We looked for a crystal among 10 crystals that contain chromium whose maximum atomic spin moment is 3.362 μB, with a tolerance of 0.070 μB. Each candidate was calculated in turn with PBEsol in VASP 6.6.1. The table below lists the volume per atom of each candidate, taken from earlier calculations.

```
candidate          volume per atom (Å³)
VCrBi2 (P-3m1)                    21.75
Cr4AlPbC2 (P-6m2)                 12.05
Nb2CrWN4 (Pmm2)                    9.89
CrCuSO (Pm)                       12.56
NbCrN2 (P3m1)                     11.41
ScCrO3 (R3c)                      10.32
Mn3Zn4Cr (P4/mmm)                 12.95
LaCrTeO6 (P-31c)                  13.25
Cs2CrF6 (Fm-3m)                   19.40
CrFeI4 (Cmmm)                     29.14
```

Previous results for crystals that contain chromium suggest that the volume per atom and the maximum atomic spin moment tend to rise together: a larger volume per atom mostly means a larger maximum atomic spin moment. We let this guide our choice. We started with Cs2CrF6, which gives 1.892 μB. Since this is too low, the next candidate should have a larger volume per atom. We chose CrFeI4 (29.14 Å³) and got 3.406 μB. This crystal fits the target of 3.362 μB, and the search ends after two runs.